### Tuning the volume per atom of Si5Ge2Sn (P3m1) by biaxial strain in the (0001) plane

At what biaxial strain in the (0001) plane does Si5Ge2Sn (P3m1) have a volume per atom of 22.9 Å³, within 0.1 Å³? r2SCAN runs in VASP are used to find out. The available settings are -1.6, -0.8, 0, +0.8 and +1.6 %, and nothing in between can be run.

Run one: -1.6 %, giving 21.8 Å³.
Current value: too low. It is known that stretching a crystal usually gives it more volume. Accordingly, 0 % comes next and gives 22.3 Å³.
A straight line through the last two runs reaches the target near +1.92 %. The nearest available setting is +1.6 %, which gives 22.9 Å³.
Close enough to 22.9 Å³. The search stops after three runs.